# Screening crystals with the spinel structure for a target longitudinal speed of sound

Among 11 crystals with the spinel structure, one with a longitudinal speed of sound of 5.615 km/s, within 0.100 km/s, is sought. Calculations with SevenNet-0 in SevenNet are run one candidate at a time.

The table below shows the volume per atom for each candidate. The values come from earlier calculations.

```json
[
  {"candidate": "ZnAl2O4", "volume per atom (Å³)": 9.8},
  {"candidate": "MgIn2O4", "volume per atom (Å³)": 13.3},
  {"candidate": "Sc2ZnO4", "volume per atom (Å³)": 12.3},
  {"candidate": "Sc2CdO4", "volume per atom (Å³)": 13.4},
  {"candidate": "ZnIn2O4", "volume per atom (Å³)": 13.3},
  {"candidate": "Ni2CuS4", "volume per atom (Å³)": 15.5},
  {"candidate": "ZnGa2O4", "volume per atom (Å³)": 10.8},
  {"candidate": "LiMn2Se4", "volume per atom (Å³)": 21.5},
  {"candidate": "La2CdS4", "volume per atom (Å³)": 29.5},
  {"candidate": "In2FeO4", "volume per atom (Å³)": 13.5},
  {"candidate": "Cr2NiS4", "volume per atom (Å³)": 16.2}
]
```

Earlier results for crystals with the spinel structure show a trend. Those with a larger volume per atom mostly have a lower longitudinal speed of sound. We use this to guide the choice.

First, Cr2NiS4 is calculated. The result is 5.365 km/s. Since the value is too low, we move to a smaller volume per atom. The candidate is Ni2CuS4 (15.5 Å³), which gives 5.651 km/s. This is the crystal we were looking for. No more candidates are needed.